# Isotropic strain as a control on the pressure of Pd (fcc)

The aim here is to find the isotropic strain at which Pd (fcc) attains a pressure of 49.8 GPa, to within 3.0 GPa. The pressure is computed with PBE in the unnamed code. No settings other than -5.7, -2.55, +0.83, +2.93 and +3.97 % were considered in the runs.

The first run, at +3.97 %, gives -14.1 GPa. The current value is too low, and the physics offers a clear guide here: compressing the lattice raises the pressure. Following this, the search turns to +0.83 %, where the value is -3.9 GPa. That moved toward the target without reaching it. Continuing in the same direction to -5.7 % gives 47.8 GPa. That result is close enough to the target, so no further runs are needed. In total the search took three runs.

For reference, all of these runs are collected in the following table in the order they were made.

| strain (%) | pressure (GPa) |
|---|---|
| 3.97 | -14.1 |
| 0.83 | -3.9 |
| -5.7 | 47.8 |